### Which of the crystals of the Cu3Au type that contain indium has the wanted elastic constant C12

We searched 8 crystals of the Cu3Au type that contain indium for one with an elastic constant C12 of 28.5 GPa, within 2.0 GPa, computing the elastic constant C12 of each candidate in turn with PBE in the unnamed plane-wave code.

The volume per atom of every candidate is available from earlier calculations and is collected here.

```
candidate	volume per atom (Å³)
LuIn3	24.506
LaIn3	27.586
YIn3	25.178
InCd3	24.058
InPt3	16.595
La3In	32.739
InAg3	19.006
ScIn3	23.379
```

The choice is guided by earlier results for crystals of the Cu3Au type that contain indium, in which a larger volume per atom mostly came with a lower elastic constant C12.

1. We started with InPt3, which gives 166.6 GPa.
2. Since the result is too high, we chose LaIn3, whose volume per atom is larger at 27.586 Å³, and obtained 33.5 GPa.
3. The value is above the target, and the next candidate therefore has a larger volume per atom. For La3In, with 32.739 Å³, the result is 28.3 GPa.

The target, 28.5 GPa, is thus matched within the tolerance, and the search ends with this crystal after three runs.